This brief seeks the thickness of a film with (101) faces that brings the surface energy of Sn (I4_1/amd) to 0.417 J/m² within 0.002 J/m², using PBE in Quantum ESPRESSO. No settings other than 5.7, 11.3, 17 and 22.7 Å are available for calculation.

Starting at 22.7 Å gives 0.420 J/m². An extreme setting was tried first and gave too high a value. The remaining options all lie on one side, so 11.3 Å comes next: 0.381 J/m².

Since the results at 11.3 Å and 22.7 Å bracket the target, 17 Å is tried next and gives 0.416 J/m². This is within the tolerance, so the search ends.